The aim is to establish the biaxial strain in the (100) plane for which the volume per atom of TiNiSi (Pnma) lies within 0.04 Å³ of 13.47 Å³. To this end, runs at several settings were made with PBE in VASP. Calculations can be performed only at the following settings: -1.5, 0, +1.5 and +3 %.

The first run, at 0 %, gives 13.22 Å³.

The next run uses +1.5 % and gives 13.47 Å³. This setting was chosen because the value so far was too low, and stretching a crystal usually gives it more volume. This value lies within the tolerance, so no further runs are needed.